So here's the problem: for ZrHfPb2O6 (P4/mmm), what pressure gives a lattice parameter a of 4.102 Å, to within 0.003 Å? We'll work it out with PBEsol calculations in VASP. The set of possible runs is limited to 0, 3, 6 and 9 GPa.

Our first setting is 9 GPa, and it gives 4.061 Å. The value so far is too low. We know that pressure usually shortens the lattice parameters, so the next setting should lie on the side that corrects this. That points to 3 GPa, which gives 4.102 Å. This result is within the tolerance, which ends the search.